The question is at which share of Sb replaced by As the transverse speed of sound of AlGaIn2Sb4 (Pmm2) reaches 2.384 km/s, within 0.020 km/s. I approached it with PET-OMat-S calculations in UPET. Please keep in mind that only 0, 25, 50 and 75 % can be computed. Intermediate settings are not accessible.

At 0 %, the calculation gives 2.067 km/s. Since the starting point was an extreme setting and the result was too low, the search can only move in one direction. The next candidate is 25 %, and it yields 2.164 km/s.

Linearly, the target would be reached at about 82 %. The nearest setting available is 75 %, and it yields 2.385 km/s. That is close enough to the target of 2.384 km/s, and the search concludes after three runs.